### The longitudinal speed of sound of BP (zinc blende) as a function of strain along [111] under uniaxial stress: work so far

At which strain along [111] under uniaxial stress does BP (zinc blende) reach a longitudinal speed of sound of 11.506 km/s, within 0.020 km/s? We settle this with PBEsol calculations done in Quantum ESPRESSO. The calculations can be done at -2.4, -1.2, 0, +1.2 and +2.4 % and at no other settings.

A first run at 0 % yields 11.350 km/s. The value is below the target. With only one point we cannot yet see the direction, so the next run was at -1.2 %, giving 11.428 km/s.

A straight line through the last two runs reaches the target at about -2.4 %. The nearest setting available is -2.4 %, and it gives 11.498 km/s. That meets the target of 11.506 km/s within the tolerance, which ends the search after three runs.